Below, 13 crystals that contain calcium are examined one at a time until one has a longitudinal speed of sound within 0.2 km/s of 5.1 km/s. Each longitudinal speed of sound is calculated with r2SCAN in the unnamed code.

We already have the mean nearest-neighbour distance of every candidate from earlier calculations. These values are:

| candidate | mean nearest-neighbour distance (Å) |
|---|---|
| CaSn2PbO6 (P4/mmm) | 2.18 |
| Ca3SiSe (Imma) | 2.85 |
| Ca2CdHgS4 (P3m1) | 2.60 |
| CaCoNiSn2 (I-4m2) | 2.68 |
| Ca3MgO4 (P4/mmm) | 2.24 |
| Ca3GeS (Imma) | 2.77 |
| Cs3Rb2Ca2As3 (Imm2) | 3.44 |
| CaMnF6 (Fm-3m) | 1.86 |
| CaCoNiGe2 (I-4m2) | 2.50 |
| CaGeO3 (cubic perovskite) | 2.02 |
| Ca3La3CdPb (R-3m) | 3.54 |
| CaMgTi2P4 (P4/mmm) | 2.60 |
| Ba2SrCaLi4Bi4 (C2/m) | 3.06 |

Among crystals that contain calcium, a larger mean nearest-neighbour distance has mostly gone with a lower longitudinal speed of sound in earlier results. We use this to pick the next candidate.

First we calculate Ca3SiSe, which gives 4.7 km/s. The value lies below the target. The next candidate, Ca3GeS, has a smaller mean nearest-neighbour distance of 2.77 Å and yields 5.0 km/s. So this is the crystal that was looked for, and no further candidates need to be checked.